### Locating a target change in volume per atom among chlorine-doped crystals

Which of the 15 chlorine-doped crystals reaches a change in volume per atom of -1.8 %, within 0.3 %? To answer this, PBE calculations in VASP are run for one candidate at a time.

The table below lists the distance to the site's neighbours for each candidate, taken from earlier calculations.

```
candidate   crystal structure                      defect  mean distance to neighbours (Å)
KI                  rock salt  Cl-doped, cell of 32 atoms                           3.3893
Zn6SeS5                  P3m1  Cl-doped, cell of 48 atoms                           2.5797
ZnS               zinc blende  Cl-doped, cell of 32 atoms                           2.6130
Pb4SeS3                I4/mmm  Cl-doped, cell of 32 atoms                           3.1250
Sn2SeS3                  R-3m  Cl-doped, cell of 24 atoms                           2.8280
ZnTe              zinc blende  Cl-doped, cell of 32 atoms                           2.7573
CdS                 NiAs type  Cl-doped, cell of 36 atoms                           2.9351
MgZn2HgS4                P3m1  Cl-doped, cell of 32 atoms                           2.7394
ZrSiO4               I4_1/amd  Cl-doped, cell of 36 atoms                           2.0613
Ti3NbAl2C2               P3m1  Cl-doped, cell of 32 atoms                           2.2954
Mg2Zn3O5                 C2/m  Cl-doped, cell of 30 atoms                           2.4421
Nb2BiSbS4               P-3m1  Cl-doped, cell of 32 atoms                           2.5491
Te                     P3_121  Cl-doped, cell of 27 atoms                           2.9215
Ca3PbF8                 Pm-3m  Cl-doped, cell of 24 atoms                           2.8468
PbSe                rock salt  Cl-doped, cell of 32 atoms                           3.2074
```

In earlier results for chlorine-doped crystals, the change in volume per atom is mostly smaller where the distance to the site's neighbours is larger. This is used to choose the next candidate.

For Cl-doped ZrSiO4, the first candidate, the change in volume per atom comes out as 4.0 %. The value lies above the target, so the search turns to a larger distance to the site's neighbours and takes Cl-doped CdS, at 2.9351 Å. This gives 1.1 %. Too high. Next comes Cl-doped KI, whose distance to the site's neighbours is larger, at 3.3893 Å, and its result is -1.8 %. Its value matches the target of -1.8 % within the tolerance, so the search ends here.